This search seeks the share of Ge replaced by Ti for which the Young's modulus of Ge2N2O (Cmc2_1) equals 118.1 GPa within 2.0 GPa. All runs are PBEsol calculations in VASP 6.6.1. Only the settings 25, 50, 75 and 100 % are available for calculation.

At 50 %, the first run yields 98.5 GPa. This is below the target. Since one run gives no direction, a second is made at 75 %. The result is 81.8 GPa.

A straight line through the last two runs reaches the target at about 21 %. The nearest available setting is 25 %, which gives 118.2 GPa. This is within the tolerance. The search is complete.